# Tuning the lattice parameter a of RbAuI3 (C2/m) by share of I replaced by Cl

To find the share of I replaced by Cl that gives RbAuI3 (C2/m) a lattice parameter a of 13.514 Å (within 0.050 Å), we ran a series of r2SCAN calculations in VASP 6.6.1. For this question, the choice is limited to 0, 16.7, 50, 83.3 and 100 %, since those are the only settings at which runs are possible.

Run 1 is at 100 % and yields 12.165 Å. We began at the edge of the range of settings, and the value fell short. The search can only continue on the remaining side, and the next candidate is 50 %, giving 13.173 Å. The direction was right, but the step was too short. The next run, further on at 0 %, gives 13.515 Å. That result is close enough to the target, and the search ends.

All of the runs discussed so far are summarised below, in the order in which they were performed.

| share replaced (%) | a (Å) |
|---|---|
| 100 | 12.165 |
| 50 | 13.173 |
| 0 | 13.515 |